## Finding the biaxial strain in the (001) plane that gives WMo2TeO12 (Cm) a chosen effective electron mass

Target: an effective electron mass of 0.60 mₑ ± 0.01 mₑ for WMo2TeO12 (Cm). Setting varied: biaxial strain in the (001) plane. Method: PBEsol, run in VASP 6.6.1. The accessible settings are limited to -1.5, -1, -0.5 and 0 %.

A first run at 0 % yields 0.58 mₑ. An extreme setting was tried first, and its value is too low. The search therefore moves to the remaining side, starting with −0.5 %, which yields 0.64 mₑ. No setting meets the target. −0.5 % and 0 % are neighbours whose results bracket 0.60 mₑ, but neither lies within the tolerance. The closer is 0 %, with 0.58 mₑ. A straight line between the two reaches 0.60 mₑ at about −0.17 %.